The task is to find, among 11 crystals of four elements, a crystal whose band gap is 2.142 eV to within 0.020 eV. Each candidate is calculated in turn with HSE06, using PySCF 2.15.1. Before these calculations, all structures were relaxed with a different method, r2SCAN.

The following table shows the known mean atomic mass of all candidates.

| candidate | mean atomic mass (u) |
|---|---|
| Ga3AsPN (Imm2) | 54.8 |
| YScInN3 (P3m1) | 48.5 |
| In4SbAsP2 (Pmm2) | 89.7 |
| AlInSbAs (Pmm2) | 84.6 |
| ZnCu2GeSe4 (I-42m) | 72.6 |
| CdCu2SnTe4 (I-42m) | 108.6 |
| CdSnAsP (I2_12_12_1) | 84.3 |
| CdHgTeSe (Pmm2) | 129.9 |
| AlInSbP (R3m) | 73.6 |
| AlAgTeS (Pmm2) | 73.6 |
| Cd2Sn2As3P (C2) | 89.7 |

Since earlier results for crystals of four elements show that those with a higher mean atomic mass mostly have a smaller band gap, we let the mean atomic mass guide our choice.

As a first candidate we take Ga3AsPN, which gives 0.518 eV. The result lies below the target. Following the rule of thumb, we pick a crystal whose mean atomic mass is lower, namely YScInN3 (48.5 u), and obtain 2.139 eV. With this result the search is over, because this crystal is the one being sought.